Finding the share of Si replaced by Ge that gives Si3SnO8 (P2/m) a chosen band gap

For Si3SnO8 (P2/m), a band gap of 1.23 eV is targeted, with a tolerance of 0.10 eV. The share of Si replaced by Ge is varied, and each setting is calculated with PBE in the unnamed plane-wave code. Runs could be carried out at 0, 33.3, 66.7 and 100 % and at no other setting.

The initial setting is 66.7 %. It gives 1.44 eV. This value is too high. A single run does not show which way to go, so a second run is made at 0 %. It gives 2.76 eV.

The change led away from the target. Reversing direction, the next run is at 100 %. It gives 0.88 eV. The target of 1.23 eV is not reached within the tolerance by any available setting. It lies between the results for 66.7 % and 100 %, which are neighbours in the range. The result for 66.7 % is nearer, at 1.44 eV. A linear estimate puts the target at about 79 %.